### Searching crystals of space group P3m1 for a target formation energy

Search among 12 crystals of space group P3m1 for a formation energy of -0.425 eV/atom within 0.050 eV/atom, calculating one candidate at a time with MACE-MPA-0+D3(BJ) in MACE.

Each candidate already has a calculated volume per atom, listed below.

```
candidate    volume per atom (Å³)
HgZnTe2                      31.8
Al2SeS                       23.4
In2SeS                       28.8
ZrHf3Se5S3                   23.1
GaIn3Te2Se2                  31.2
Hf4TeSe6S                    24.7
Ga2TeSe                      26.9
GaInSeS                      25.9
Ga2SeS                       23.4
AlGaIn2Te4                   32.6
ZrHfSeS3                     22.4
In4TeSe2S                    30.5
```

For crystals of space group P3m1, earlier results link a larger volume per atom mostly to a higher formation energy, which guides the next choice.

The first candidate, AlGaIn2Te4, gives -0.286 eV/atom. This is too high, so a crystal with a smaller volume per atom is taken next: HgZnTe2, whose volume per atom is 31.8 Å³. It gives -0.220 eV/atom. Contrary to the guide, HgZnTe2 is further off. Volume per atom alone does not set the result. Continuing. To bring the result down, In4TeSe2S was tried, having a smaller volume per atom of 30.5 Å³. It gives -0.447 eV/atom. -0.447 eV/atom for In4TeSe2S meets the target of -0.425 eV/atom, after three runs.